Adjusting strain along [1-100] under uniaxial stress to reach a set density for ScAl2BiO6 (R3)

The density of ScAl2BiO6 (R3) is to be brought to 6.589 g/cm³ (tolerance 0.005 g/cm³) by varying the strain along [1-100] under uniaxial stress. Each run uses PET-MAD-S 1.6+D3(BJ) in UPET 0.3.1. The calculations can be done at -1.6, -0.8, 0, +0.8 and +1.6 % and at no other settings.

Initial setting 0 %. Result: 6.545 g/cm³. So far the value is too low. The next run uses −0.8 %, chosen because stretching a crystal usually lowers its density. It gives 6.567 g/cm³.

Straight-line estimate: −1.60 %. Next run at the nearest available setting, −1.6 %. Result 6.589 g/cm³. That meets the target 6.589 g/cm³ within tolerance. Search stopped after three runs.